# Finding the biaxial strain in the (001) plane that gives InB3N4 (P-43m) a desired mean nearest-neighbour distance

Suppose we need the mean nearest-neighbour distance of InB3N4 (P-43m) to be 1.717 Å, within 0.001 Å. Calculations with PBE in VASP tell us which biaxial strain in the (001) plane achieves this. Calculations are available only at the following settings: -0.75, 0, +0.75 and +1.5 %.

A first calculation at +1.5 % yields 1.723 Å.

The value so far is too high. Since stretching a crystal usually moves its atoms apart, the next setting to try is 0 %, which gives 1.717 Å.

That is close enough to the target of 1.717 Å, and the search stops.